### Worked exercise: searching crystals that contain nitrogen for a given band gap

There are 13 candidates, all of them crystals that contain nitrogen. We want one with a band gap of 2.13 eV, accurate to 0.10 eV. The calculations use r2SCAN+rVV10, run in VASP. The geometries used here come from an earlier relaxation with PBE. We already have the mean atomic mass for each crystal. It is shown in the table.

\begin{tabular}{lr}
\hline
candidate & mean atomic mass (u) \\
\hline
AlGaSbN (P3m1) & 58.12 \\
Zr2TiN3 (I4/mmm) & 45.39 \\
AlGaInN3 (Cm) & 42.26 \\
Ba3Hf3Al2N2 (P-4m2) & 102.94 \\
GaAl3N4 (Pm) & 25.84 \\
Ta3Nb2VN6 (P-6) & 71.97 \\
CrWSiN (Pmm2) & 69.48 \\
ScAlGaN3 (Imm2) & 30.61 \\
ZrTi4N5 (Immm) & 35.27 \\
LuAlGaN3 (Imm2) & 52.28 \\
ScGa6InN8 (R-3m) & 43.14 \\
InAlN2 (Pmc2\_1) & 42.45 \\
HfSi5N8 (R-3m) & 30.78 \\
\hline
\end{tabular}

Among crystals that contain nitrogen, a higher mean atomic mass mostly goes with a smaller band gap. This is known from earlier results. It helps us choose the next candidate.

The search begins with InAlN2, which gives 1.65 eV. We are below the target. We therefore move to a lower mean atomic mass. The candidate ZrTi4N5 has 35.27 u and gives 0.00 eV. For ZrTi4N5, the value went the wrong way. So the mean atomic mass does not fully determine the outcome. The search goes on. We are below the target. We therefore move to a lower mean atomic mass. The candidate GaAl3N4 has 25.84 u and gives 3.91 eV. A linear estimate from the last two results suggests a mean atomic mass of about 30.13 u. Among those left, ScAlGaN3 is nearest, at 30.61 u. Its result is 2.09 eV. This is within the tolerance. So this crystal is the one we were looking for.